The aim is to find which of 11 crystals of three elements has a bulk modulus of 190.4 GPa, to within 10.0 GPa. The bulk modulus is calculated with MACE-MPA-0 in MACE, one candidate at a time. For each candidate, the mean nearest-neighbour distance is already known from previous calculations and is tabulated below.

| candidate | mean nearest-neighbour distance (Å) |
|---|---|
| NbVGa6 (C2/m) | 2.64 |
| FeNiRu2 (C2/m) | 2.59 |
| Co6NiPt (Pmm2) | 2.47 |
| Ni6WMo (P-6m2) | 2.56 |
| Na2AgSn (P6_3/mmc) | 3.05 |
| ZrCoAs (half-Heusler) | 2.53 |
| TaW2N3 (R32) | 2.18 |
| ZnSnS2 (Pm) | 2.43 |
| Co5Ru3Si8 (Cm) | 2.34 |
| Ta2WN3 (P-62m) | 2.04 |
| Mn2Ni3Au3 (P-4m2) | 2.68 |

For crystals of three elements, previous results indicate that the mean nearest-neighbour distance and the bulk modulus tend to move in opposite directions, a larger mean nearest-neighbour distance mostly accompanying a lower bulk modulus. The next candidate is chosen with this in mind.

1. The search starts with ZnSnS2, which gives 38.8 GPa.
2. Since the result falls short of the target, Ta2WN3 is chosen next for its smaller mean nearest-neighbour distance of 2.04 Å. Its value is 352.3 GPa.
3. A straight line through the last two results puts the target at a mean nearest-neighbour distance of about 2.24 Å. Of the candidates left, TaW2N3 comes closest (2.18 Å), and it gives 444.1 GPa.
4. The value for TaW2N3 departs from the target, contrary to expectation from its mean nearest-neighbour distance. Other factors play a part, and the search proceeds. Since the result exceeds the target, Co5Ru3Si8 is chosen next for its larger mean nearest-neighbour distance of 2.34 Å. Its value is 180.6 GPa.

The search ends with Co5Ru3Si8, whose value of 180.6 GPa meets the target of 190.4 GPa.